This section looks for the pressure at which the lattice parameter c of Si4SnC5 (R3m) comes to 38.608 Å (to within 0.030 Å). The calculations use r2SCAN in the unnamed plane-wave code. Runs are possible at 0, 3, 6, 9 and 12 GPa and at no other settings.

The first run, at 0 GPa, gives 39.201 Å. So far the result is too high. Given that pressure usually shortens the lattice parameters, the setting on the side indicated is 3 GPa, and it yields 39.023 Å. A linear estimate from the last two runs puts the target at roughly 10.0 GPa. We therefore run at 9 GPa, the closest available setting, and obtain 38.695 Å. From the last two runs, a linear estimate places the target near 10.6 GPa. The run at 12 GPa, the nearest available, yields 38.545 Å. The target of 38.608 Å lies between the results for 9 GPa and 12 GPa, which are neighbouring settings, yet neither result falls within the tolerance. The closer of the two is 12 GPa, with 38.545 Å. A straight line between the two results reaches the target at about 10.7 GPa.

The following table summarises each run in turn, in the order in which the calculations were done.

| pressure (GPa) | c (Å) |
|---|---|
| 0 | 39.201 |
| 3 | 39.023 |
| 9 | 38.695 |
| 12 | 38.545 |